### Mg2ZnC3N6 (C2/m): the pressure needed for a target volume per atom

This search finds the pressure that gives Mg2ZnC3N6 (C2/m) a volume per atom of 11.00 Å³, within 0.09 Å³. Each run is a MACE-MPA-0 calculation in MACE. Only the settings 0, 4, 8 and 16 GPa can be computed.

Starting at 0 GPa, the value is 11.42 Å³. The value so far is too high. Since pressure lowers the volume per atom, the next run uses 4 GPa, which gives 10.99 Å³. The result lies close enough to 11.00 Å³, within the tolerance, and the search is complete.